Which of the crystals with the rock-salt structure has the wanted shear modulus?

The question here is which of 9 crystals with the rock-salt structure reaches a shear modulus of 88 GPa, give or take 6 GPa. We calculated the shear modulus one candidate at a time, using SevenNet-l3i5 in SevenNet. Here are the volumes per atom of all the candidates, as found in earlier calculations.

| candidate | volume per atom (Å³) |
|---|---|
| SrS | 27.856 |
| InP | 21.262 |
| TiC | 10.184 |
| GaN | 9.763 |
| AlN | 8.387 |
| YP | 22.877 |
| NaCl | 23.042 |
| InN | 13.066 |
| PbS | 27.121 |

Previous results for crystals with the rock-salt structure suggest that the volume per atom and the shear modulus tend to move in opposite directions: a larger volume per atom mostly means a lower shear modulus. We let this guide our choice.

The first candidate is YP, and its shear modulus comes out as 49 GPa.

The value is below the target, so we picked InP, which has a smaller volume per atom (21.262 Å³). Its result is 26 GPa.

Against our rule of thumb, InP ends up further from the target. This shows that the volume per atom is not the only thing that counts, so we continued the search. With the result below the target, the next choice is InN, which has a smaller volume per atom of 13.066 Å³. Its result is 84 GPa.

So the answer is InN, with a value of 84 GPa. Getting there took three runs.